Among 12 crystals that contain yttrium, we seek one with a band gap of 0.8 eV (within 0.1 eV). Candidates are calculated singly, with SCAN in VASP, until one meets this. The calculations use structures that had previously been relaxed with PBEsol.

The candidates, with their known mean atomic mass, are listed in the following table.

```
candidate,structure,mean atomic mass (u)
YInMoGeS8,I-4m2,52.4
YSc3In2N6,Pmm2,44.8
Y2Sc4AlGaN8,Cmmm,35.4
YAl2InO6,R3,35.4
YSc2N3,I4/mmm,36.8
YAl3Ga2N6,P3m1,32.8
Y2GaInSe6,P-6m2,83.6
Y3Al2InN6,P3m1,43.3
Y5InN6,C2/m,53.6
YScIn2N4,Cmmm,52.4
LaYAu2Bi4,P4mm,182.2
Y2Sc2AlN5,R3m,36.5
```

Within crystals that contain yttrium, earlier calculations suggest that a higher mean atomic mass usually comes with a smaller band gap. That tendency guides which candidate is tried next.

1. The search begins with YScIn2N4, for which the calculation gives 0.4 eV.
2. The result is below the target. We therefore move to a lower mean atomic mass and take YSc2N3 (36.8 u), which gives 0.3 eV.
3. The result for YSc2N3 runs against the expected tendency and moves away from the target. Other things besides mean atomic mass must play a part, so the search continues. As the result lies below the target, the next choice is YAl3Ga2N6, with a lower mean atomic mass of 32.8 u. It gives 1.0 eV.
4. As the result lies above the target, the next choice is Y2Sc2AlN5, with a higher mean atomic mass of 36.5 u. It gives 0.5 eV.
5. That is too low, so the next candidate is a crystal with a lower mean atomic mass: Y2Sc4AlGaN8, whose mean atomic mass is 35.4 u. It gives 0.8 eV.

This crystal is therefore the one we were looking for, and no further candidates need checking.